### Among crystals of three elements, a crystal with the wanted band gap

The task is to find, among 14 crystals of three elements, a crystal with a band gap of 1.7 eV within 0.2 eV. We calculate one candidate after another with HSE06, using VASP 6.6.1. Before these calculations, we relax the crystal structures with PBEsol.

The following table gives the mean atomic mass for each candidate, which is known before the search.

```
candidate         structure  mean atomic mass (u)
ScBSb2                 P3m1                    75
Cs2PtCl6              Fm-3m                    75
YAlO3                  R-3c                    33
MgCd2Se3              I-4m2                    81
In4AsN3               P-43m                    72
LiCdCl3    cubic perovskite                    45
LiHgAs         half-Heusler                    94
Rb2TiCl6              Fm-3m                    48
Li7SbO6                  R3                    19
YCuO2              P6_3/mmc                    46
Cs2PbCl6              Fm-3m                    76
Rb2MnF4              I4/mmm                    43
Ga3SbN2               I-4m2                    60
ZnNi2O4              spinel                    35
```

For crystals of three elements, earlier results link a higher mean atomic mass to a smaller band gap in most cases, and this guides the choice.

1. The search opens with Li7SbO6, which gives 5.5 eV.
2. This is above the target, so we pick a crystal with a higher mean atomic mass next: Ga3SbN2, with a mean atomic mass of 60 u. It gives 0.0 eV.
3. This is below the target, so we pick a crystal with a lower mean atomic mass next: Rb2MnF4, with a mean atomic mass of 43 u. It gives 5.0 eV.
4. From a linear estimate based on the last two results, we expect the target near a mean atomic mass of 54 u. The nearest remaining candidate is Rb2TiCl6, at 48 u, which yields 3.5 eV.

For the target of 1.7 eV, the rule and the results so far narrow the mean atomic mass to the range between 48 u and 60 u. None of the remaining candidates lies in that range, so the search finds no crystal. Ga3SbN2's value of 0.0 eV is the closest I obtain.